### Finding the biaxial strain in the (001) plane that gives YRh2 (cubic Laves) the wanted density

The goal is a density of 9.570 g/cm³ for YRh2 (cubic Laves), within 0.009 g/cm³. We vary the biaxial strain in the (001) plane and calculate each setting with PBEsol in VASP 6.6.1. The workflow accepts only -2.25, -1.5, -0.75 and 0 % as settings, so the answer has to come from this list.

We start at 0 % and get 9.503 g/cm³.

So far the result is too low. We know that stretching a crystal usually lowers its density, so the next run uses -1.5 % and gives 9.628 g/cm³.

A straight line through the last two runs reaches the target at about -0.80 %. The nearest available setting is -0.75 %, which gives 9.565 g/cm³.

That is close enough to the target of 9.570 g/cm³, and the search ends.